The search concerned AlAs (wurtzite): at which share of As replaced by P would its volume per atom be 20.833 Å³, within 0.100 Å³? It was carried out with PBEsol in GPAW. Calculations could be performed at 0, 25, 50, 75 and 100 %, and at these settings alone.

The first run, at 25 %, gave 22.320 Å³.

As the result lay above the target and the direction was not yet known, a second run was made at 75 %. This gave 21.105 Å³.

The value had moved the right way but not far enough. The next run was made further along, at 100 %, and gave 20.529 Å³.

The search ended without success. Between the neighbouring settings 75 % and 100 % the result crossed the target of 20.833 Å³, but both values lay outside the tolerance. The nearer of the two was 75 %, at 21.105 Å³, and a straight line between them gave about 87 % for the target.

The entries in the table below follow the sequence in which the calculations were performed.

```
share replaced (%),volume per atom (Å³)
25,22.320
75,21.105
100,20.529
```